## A target effective hole mass among crystals of four elements

I searched 8 crystals of four elements for an effective hole mass of 0.499 mₑ, allowing 0.040 mₑ either way, calculating one candidate at a time with vdW-DF-cx in SIESTA. The structures used here had already been relaxed with rVV10.

Each candidate's band gap is known from earlier calculations and is given in the following table.

```
candidate	band gap (eV)
In3GeSbS7 (P3m1)	0.5
GeBi2Te2S2 (R3m)	0.5
Y3GeSbS7 (P3m1)	1.1
GeBi2Sb2S7 (P3m1)	0.5
Sc3GeSbS7 (P3m1)	1.2
GeAs2Te2S2 (R3m)	0.3
NbPb2SbO6 (Pmm2)	0.7
Sc2GeTe2S2 (R3m)	0.4
```

I chose candidates using a trend from earlier results for crystals of four elements. Within this group, a larger band gap is mostly accompanied by a larger effective hole mass. I calculated Y3GeSbS7 first. The result was 1.175 mₑ. Too high. I picked NbPb2SbO6 next, with a smaller band gap of 0.7 eV, and obtained 1.338 mₑ. The result for NbPb2SbO6 moved away from the target, against the rule of thumb, so the band gap is not all that counts here. I carried on with the search regardless. To bring the value down, I turned to a crystal with a smaller band gap. That was GeAs2Te2S2, at 0.3 eV, which gave 0.512 mₑ. With this result within the tolerance, the search is over after three runs, and this is the crystal I was after.